This search covered 9 sheets that contain selenium and sought an ionisation energy of 6.03 eV, within 0.07 eV. Each candidate was calculated individually with LAK using VASP. Prior to these calculations, the structures were relaxed with rev-vdW-DF2.

The following table lists the candidates together with their band gap, taken from earlier calculations.

```json
[
  {"candidate": "WSe2", "form": "single layer", "band gap (eV)": 1.82},
  {"candidate": "Ge2SeS", "form": "3 layers", "band gap (eV)": 1.34},
  {"candidate": "PdSeO3", "form": "2 layers", "band gap (eV)": 1.47},
  {"candidate": "Ge4TeSe3", "form": "2 layers", "band gap (eV)": 0.79},
  {"candidate": "GeSe", "form": "4 layers", "band gap (eV)": 1.14},
  {"candidate": "PtSn3Se8", "form": "2 layers", "band gap (eV)": 1.27},
  {"candidate": "CdPSe3", "form": "single layer", "band gap (eV)": 2.16},
  {"candidate": "B2SeC", "form": "2 layers", "band gap (eV)": 0.87},
  {"candidate": "SnSe", "form": "single layer", "band gap (eV)": 1.33}
]
```

Earlier results for sheets that contain selenium showed that those with a larger band gap mostly had a higher ionisation energy. This trend guided the choice of candidates. The calculation for GeSe, the first candidate, yielded 4.67 eV. Since the value fell short of the target, the next candidate was chosen with a larger band gap. The calculation for CdPSe3 (2.16 eV) yielded 6.03 eV. This crystal was accordingly the one sought, and no further candidates were examined after two runs.